Here we search among 8 crystals that contain nitrogen for a mean nearest-neighbour distance of 1.6665 Å. A result within 0.0100 Å counts as a match. We calculate the candidates one after another with revPBE in VASP. The table below lists the mean atomic mass of each candidate, which is already known:

| candidate | structure | mean atomic mass (u) |
|---|---|---|
| ZrSi3Ge2N8 | R-3m | 31 |
| Mg2MoBrN2 | P-6m2 | 42 |
| Ta2VN3 | P-6 | 76 |
| AlN | wurtzite | 20 |
| AlB2N3 | I-4m2 | 15 |
| YSc2AlN4 | I4/mmm | 33 |
| Zr2TaWN2 | P4mm | 96 |
| Mg2MoN2Cl | P-6m2 | 35 |

When we choose among the candidates, a pattern from earlier results helps. In crystals that contain nitrogen, those with a higher mean atomic mass mostly also have a larger mean nearest-neighbour distance.

1. We begin the search with ZrSi3Ge2N8. The result is 1.9225 Å.
2. The result is above the target. Moving to a lower mean atomic mass leads to AlB2N3, whose mean atomic mass is 15 u. The calculation gives 1.6614 Å.

This falls within the tolerance, so the search is complete after two runs, and this crystal is our answer.